The task is to find the pressure at which BPO4 (I-4) has a minimum direct gap of 8.375 eV, within 0.040 eV, using PBEsol in Quantum ESPRESSO. Calculations are available only at the following settings: 0, 4, 8 and 16 GPa.

At 0 GPa, the first run yields 7.543 eV. Because the first setting lay at the limit of the range and the value came out too low, only one side is left to search. The run at 8 GPa gives 8.291 eV. The change was in the right direction but too small. Going on to 16 GPa gives 8.399 eV. The target of 8.375 eV is thus met within the tolerance, and the search stops here. Interpolation between the runs places exactly 8.375 eV at about 14.22 GPa.